This study addressed the strain along [100] under uniaxial stress required for a mean nearest-neighbour distance of 2.4408 Å in Ni2Cu3 (C2/m), within 0.0030 Å. The mean nearest-neighbour distance was calculated with PBEsol using VASP. Only the settings -3, -2, -1 and 0 % were available for the calculations.

We started at 0 % and obtained 2.4554 Å.

The next step followed from the fact that stretching a crystal usually moves its atoms apart. Given that the value so far was too high, -1 % was evaluated and produced 2.4466 Å.

A straight line through the last two runs reached the target at about -1.7 %. The nearest available setting, -2 %, gave 2.4308 Å.

No available setting met the target. The target of 2.4408 Å lay between the results for -2 % and -1 %, which are neighbouring settings, but neither result fell within the tolerance. The closest was -1 %, with 2.4466 Å. Linear interpolation between the two results placed the target at about -1.4 %.

The runs described above were made in the order shown below.

| strain (%) | mean nearest-neighbour distance (Å) |
|---|---|
| 0 | 2.4554 |
| -1 | 2.4466 |
| -2 | 2.4308 |